It was to be found which of 12 crystals that contain silicon reaches a minimum direct gap of 5.3 eV, within 0.2 eV. For this, the candidates were calculated one at a time with LDA, using GPAW. The crystal structures had been relaxed with PBEsol before these calculations were made. Known values of the mean atomic mass for all candidates are listed below.

| candidate | structure | mean atomic mass (u) |
|---|---|---|
| TiSiO4 | Pmmm | 23 |
| Si5Ge | P2/m | 36 |
| Si5Sn | I-4m2 | 43 |
| ZrSi3O8 | Cmmm | 25 |
| Lu2Si2O7 | Fd-3m | 47 |
| Si2Sn | Pm | 58 |
| CaLi2SiO4 | I-42m | 18 |
| Ru4Si3Ge | R3 | 70 |
| MgAg2SiTe4 | I-4 | 97 |
| TiSi3O8 | Cmmm | 22 |
| Sc2SiGeO7 | Cm | 28 |
| Si5Ge | I-4m2 | 36 |

For crystals that contain silicon, a higher mean atomic mass has been found in earlier results to go mostly with a smaller minimum direct gap. The choice was guided by this. For MgAg2SiTe4, the first candidate, the minimum direct gap came out as 0.7 eV. Too low a result was obtained, and the next candidate, Lu2Si2O7, was picked for its lower mean atomic mass of 47 u. Its result is 5.2 eV. The target is met by Lu2Si2O7, which gave 5.2 eV. The search took two runs.